Finding a crystal of chosen volume per atom among crystals that contain sodium

The aim is to find, among 14 crystals that contain sodium, one with a volume per atom of 11.719 Å³, to within 0.800 Å³. The volume per atom is calculated with PBEsol in the unnamed code, one candidate at a time.

The mean atomic mass of each candidate is already known and is listed below.

\begin{tabular}{lr}
\hline
candidate & mean atomic mass (u) \\
\hline
Na3LiH8N4 (C2) & 9 \\
Na4WMoO8 (F-43m) & 36 \\
Na3LiAgBr2Cl3 (Imm2) & 45 \\
NaMgSb (P6\_3mc) & 56 \\
Na3Bi (Fm-3m) & 69 \\
Na3PO4 (Pnma) & 20 \\
Na3LiNb4O12 (C2) & 32 \\
Na4Mg4SbP3 (Cm) & 34 \\
Na7Ag2P3 (C2/m) & 39 \\
KNaAl2Te4 (I422) & 78 \\
NaLi2C3 (Imm2) & 12 \\
Na2TaNbO6 (P4/mmm) & 42 \\
NaLiNb2O6 (R3) & 31 \\
NaAgCl2 (Pmmn) & 50 \\
\hline
\end{tabular}

Earlier results for crystals that contain sodium show that those with a higher mean atomic mass mostly have a larger volume per atom, which guides the choice.

Candidate one is Na3LiNb4O12: 13.467 Å³. That is too high. The next candidate has a lower mean atomic mass: NaLiNb2O6 (31 u), which gives 11.912 Å³. At 11.912 Å³, NaLiNb2O6 reaches the target of 11.719 Å³ after two runs.